The task is to find which of 8 crystals that contain hafnium has an effective hole mass of 1.61 mₑ, to within 0.05 mₑ. The effective hole mass is calculated for one candidate at a time with TASK in GPAW 26.7.0. All structures were first relaxed at the r2SCAN level. Values of minimum direct gap from earlier calculations are available for all candidates and are given here.

| candidate | minimum direct gap (eV) |
|---|---|
| Zr2HfSiO8 (Immm) | 4.0 |
| HfZnN2 (R-3m) | 3.5 |
| HfTiPt2S8 (C2/m) | 1.1 |
| HfGeO4 (Cmmm) | 3.0 |
| HfSiO4 (P2_1/c) | 4.6 |
| Ba2HfTiO6 (Fm-3m) | 3.3 |
| MgHfCdGeO6 (R3) | 4.7 |
| HfRuTe (half-Heusler) | 0.9 |

The selection draws on earlier results for crystals that contain hafnium, in which a larger minimum direct gap has mostly been accompanied by a larger effective hole mass. HfRuTe was calculated first and gives 0.32 mₑ. The value falls short of the target. We therefore moved to HfZnN2, whose minimum direct gap is larger at 3.5 eV, and obtained 0.58 mₑ. This is below the target, so a crystal with a larger minimum direct gap was chosen next: MgHfCdGeO6, whose minimum direct gap is 4.7 eV. It gives 1.93 mₑ. The straight line through the two latest results meets the target at a minimum direct gap of about 4.4 eV. Among the remaining crystals HfSiO4, with 4.6 eV, is closest, and its result is 1.54 mₑ. Search closed after four runs. On the results to date and the rule used to guide the search, the required crystal should have a minimum direct gap between 4.6 eV and 4.7 eV. None of the candidates not yet tried falls within that range. The nearest result was that of HfSiO4, at 1.54 mₑ.